The question is which of 11 silver-doped crystals has a change in volume per atom of 1.441 %, within 0.100 %. The change in volume per atom is calculated for one candidate at a time, with PBE in VASP. The table below gives the distance to the site's neighbours for each candidate. These values come from earlier calculations.

```
candidate    crystal structure                      defect  mean distance to neighbours (Å)
MnSe                 NiAs type  Ag-doped, cell of 36 atoms                            2.780
Ti2CdNiO6                   R3  Ag-doped, cell of 40 atoms                            2.337
Zn2SiO4                  I-42d  Ag-doped, cell of 28 atoms                            2.179
HfAl2CdO6                P-3m1  Ag-doped, cell of 40 atoms                            2.336
SrCu2O2               I4_1/amd  Ag-doped, cell of 30 atoms                            2.861
MgSiO3                    C2/m  Ag-doped, cell of 30 atoms                            2.267
Mg3PbTe2Se2                R3m  Ag-doped, cell of 32 atoms                            2.924
SrCu2Sb2                  Cmme  Ag-doped, cell of 30 atoms                            2.843
Li3Au                    Fm-3m  Ag-doped, cell of 32 atoms                            2.769
Mg2Zn5O7                   R3m  Ag-doped, cell of 42 atoms                            2.239
Mg2Zn3O5                  R-3m  Ag-doped, cell of 40 atoms                            2.293
```

Earlier results for silver-doped crystals show a pattern. Those with a larger distance to the site's neighbours mostly have a smaller change in volume per atom. This guides our choice among them.

First, Ag-doped MgSiO3 is calculated. Its change in volume per atom is 2.980 %. The value lies above the target. So the next candidate should have a larger distance to the site's neighbours. We take Ag-doped MnSe, whose distance to the site's neighbours is 2.780 Å. The result is 0.724 %. The result is too low. The search moves to a smaller distance to the site's neighbours. The next candidate is Ag-doped Li3Au, at 2.769 Å. It yields 0.878 %. The value lies below the target. So the next candidate should have a smaller distance to the site's neighbours. We take Ag-doped Ti2CdNiO6, whose distance to the site's neighbours is 2.337 Å. The result is -0.277 %. With Ag-doped Ti2CdNiO6, the value moved the wrong way. The rule of thumb does not hold here. The distance to the site's neighbours alone does not decide the result. We continue. Since the result is too low, the next candidate has a smaller distance to the site's neighbours. It is Ag-doped Mg2Zn3O5, whose distance to the site's neighbours is 2.293 Å. The calculation gives 1.427 %. This crystal meets the target within the tolerance. No further candidates are needed.